Question for this entry: which of the 12 crystals that contain nickel reaches a shear modulus of 61 GPa (within 1 GPa)? Each candidate gets its own EAM calculation in LAMMPS 22 Jul 2025.

The volume per atom for every candidate is known from previous runs. Here they are:

```
candidate           volume per atom (Å³)
Fe4Co3Ni (Cmmm)                    11.41
Al2Ni5Pt (I4/mmm)                  12.42
Co2Ni3Cu3 (P-4m2)                  11.27
NiAg (WC type)                     14.54
CoNi2Pd3 (Amm2)                    13.23
Fe2Ni4PdPt (Pm)                    11.92
Fe2Co2Ni3Pd (Pmm2)                 11.74
CoNi2Pt (P2/m)                     11.62
FeCoNi2 (Pmm2)                     11.15
FeCoNi5Pt (Immm)                   11.12
Ni3Ag2 (R-3m)                      13.84
CoNi2Pt (P4mm)                     11.74
```

Earlier results for crystals that contain nickel show that those with a larger volume per atom mostly have a lower shear modulus. I use this to choose the next candidate.

First run: FeCoNi2, with a shear modulus of 64 GPa. The result is above the target, so I picked Fe4Co3Ni, with a larger volume per atom of 11.41 Å³. Result: 61 GPa. Close enough to 61 GPa. This is the one.